At which biaxial strain in the (110) plane does the effective hole mass of B2PN (I-42d) reach 0.71 mₑ, within 0.02 mₑ? To answer this I ran calculations with vdW-DF-C09 in SIESTA 5.4.2. For the structures themselves, I relied on an earlier relaxation with PBEsol. Only the settings 0, +0.5, +1 and +1.5 % can be run, and no values in between.

The calculation at 0 %, the first of the series, gave 1.03 mₑ.

With the extreme setting of the first run giving too high a result, every remaining candidate lay on a single side of it. Of these, +0.5 % was tried next, and the calculation returned 0.72 mₑ.

As this is within the tolerance, no further runs were needed. The search took two runs in total.